Finding the pressure at which Nb2VN3 (P-3m1) reaches a target lattice parameter c

The task is to bring the lattice parameter c of Nb2VN3 (P-3m1) to 7.517 Å, within 0.004 Å, by changing the pressure. Each run is a PET-MAD-S 1.6 calculation in UPET. The choice is limited to 0, 1.5, 3 and 6 GPa. A run at a setting in between is not possible.

We begin with 0 GPa and obtain 7.554 Å.
With the value too high, and knowing that pressure usually shortens the lattice parameters, we choose 1.5 GPa. This run gives 7.543 Å.
We draw a straight line through the last two results. It meets the target near 5.0 GPa. We run at 6 GPa, the closest setting, and get 7.509 Å.
The runs at 1.5 GPa and 6 GPa bracket the target. The next run is at 3 GPa, in between. The result is 7.531 Å.
No setting meets the target. The target of 7.517 Å lies between the results for 3 GPa and 6 GPa, which are neighbours. Neither result is within the tolerance. The closest is 6 GPa, with 7.509 Å. A straight line between the two results reaches 7.517 Å at about 4.9 GPa.